Looking through crystals of three elements for a target volume per atom

Here is how I searched the 12 crystals of three elements for one with a volume per atom of 46.3 Å³, to within 0.7 Å³. Each volume per atom was calculated separately with PBE0 in the unnamed code. The mean atomic mass, which did not need calculating, is given for each candidate in the table below.

```json
[
  {"candidate": "Cs2SnI6 (Fm-3m)", "mean atomic mass (u)": 127},
  {"candidate": "LiHS (Ama2)", "mean atomic mass (u)": 13},
  {"candidate": "H4NF (P6_3mc)", "mean atomic mass (u)": 6},
  {"candidate": "GaGeTe (R-3m)", "mean atomic mass (u)": 90},
  {"candidate": "Mg3SnO (Pm-3m)", "mean atomic mass (u)": 42},
  {"candidate": "Mg2SO (P3m1)", "mean atomic mass (u)": 24},
  {"candidate": "Al2GaP3 (P3m1)", "mean atomic mass (u)": 36},
  {"candidate": "MgHgSe2 (P-4m2)", "mean atomic mass (u)": 96},
  {"candidate": "BaHCl (P4/nmm)", "mean atomic mass (u)": 58},
  {"candidate": "BaZrO3 (cubic perovskite)", "mean atomic mass (u)": 55},
  {"candidate": "Ga3BAs4 (Amm2)", "mean atomic mass (u)": 65},
  {"candidate": "Cd2TeSe (P-4m2)", "mean atomic mass (u)": 108}
]
```

For crystals of three elements, earlier results show the mean atomic mass and volume per atom mostly rise together: where the mean atomic mass is higher, the volume per atom is mostly larger as well. That guided the choice. To begin with I took Mg3SnO, which gave 16.4 Å³. Since the result was below the target, I moved to Cs2SnI6, with a higher mean atomic mass of 127 u, and got 46.1 Å³. This is therefore the crystal the search was meant to find, reached after two runs.